We search 11 crystals of space group P312 for a minimum direct gap of 4.004 eV. The tolerance is 0.100 eV. Candidates are calculated one after the other with r2SCAN in the unnamed plane-wave code.

Known values of mean nearest-neighbour distance from earlier calculations:

| candidate | mean nearest-neighbour distance (Å) |
|---|---|
| BaBiAsO6 | 1.9776 |
| Hf3GeO8 | 1.8521 |
| SrBiSbO6 | 2.0739 |
| GaBiTeO6 | 1.9872 |
| CaBiAsO6 | 1.9393 |
| SrBiAsO6 | 1.9571 |
| SrMoTeO6 | 2.0273 |
| SrPtTeO6 | 2.0173 |
| GeSn3O8 | 1.8452 |
| Ti3GeO8 | 1.7744 |
| Si3GeO8 | 1.6178 |

The choice follows a trend from earlier results for crystals of space group P312: where the mean nearest-neighbour distance is larger, the minimum direct gap is mostly smaller.

We start with SrPtTeO6. It gives 2.818 eV. Since the value is too low, we try GeSn3O8. Its mean nearest-neighbour distance of 1.8452 Å is smaller. The result is 2.850 eV. Since this is too low, a crystal with a smaller mean nearest-neighbour distance is taken next: Ti3GeO8, with a mean nearest-neighbour distance of 1.7744 Å, which gives 4.028 eV. The tolerance is met. The search is complete after three runs.